### Matching a target Young's modulus within crystals of space group Pm

Aim: among 15 crystals of space group Pm, find one with a Young's modulus of 64.13 GPa, within 6.00 GPa. Candidates are calculated one by one with MACE-MPA-0 in MACE. Earlier calculations give the formation energy of each candidate:

| candidate | formation energy (eV/atom) |
|---|---|
| Si5Sn3 | 0.121 |
| MgCdO2 | −1.911 |
| AlGa6InAs8 | −0.343 |
| Al2In2BiP3 | −0.172 |
| NiPd3Ge4 | −0.405 |
| Ni5PtSi4Ge2 | −0.363 |
| CoNiRu2Si4 | −0.546 |
| Hf3MoSi4 | −0.652 |
| Ni3RuSiGe3 | −0.355 |
| TiNiSiGe | −0.381 |
| ScNbNi2 | −0.295 |
| NiCu3Ag2Sn2 | 0.036 |
| Ni3IrSi3Ge | −0.498 |
| La2LuScO6 | −3.640 |
| Ga5In3N8 | −0.297 |

Among crystals of space group Pm, those whose formation energy is higher have mostly shown a lower Young's modulus in earlier results. The search uses this as a guide. MgCdO2 comes first. Its Young's modulus is 80.10 GPa. The result is too high. Next comes CoNiRu2Si4, whose formation energy is higher (−0.546 eV/atom). It gives 240.21 GPa. The result for CoNiRu2Si4 moved away from the target, against the rule of thumb, so formation energy is not all that counts. The search goes on. To come down, the next choice is NiCu3Ag2Sn2, whose formation energy of 0.036 eV/atom is higher. It gives 67.24 GPa. The result for NiCu3Ag2Sn2, 67.24 GPa, lies close enough to 64.13 GPa. This took three runs.